# Search over pressure for a wanted shortest interatomic distance of MgB2 (P6/mmm)

At which pressure does the shortest interatomic distance of MgB2 (P6/mmm) come to 1.775 Å, within 0.001 Å? Calculations with PBE, run in the unnamed code, are used to settle this. No runs can be made between the listed settings, which are -2, -1, 0, 0.9, 2.1, 4.5, 9, 15, 22.5 and 30 GPa.

The search begins at 0.9 GPa, where the calculation gives 1.772 Å. It is known that pressure usually brings the atoms closer together. With the value so far too low, the workflow continues on the side this indicates and calculates -2 GPa, which yields 1.782 Å. The linear estimate from the last two runs is about 0.03 GPa. Taking the nearest available setting, 0 GPa, the calculation gives 1.775 Å. This meets the target within the allowed tolerance, and the search ends with three runs in total.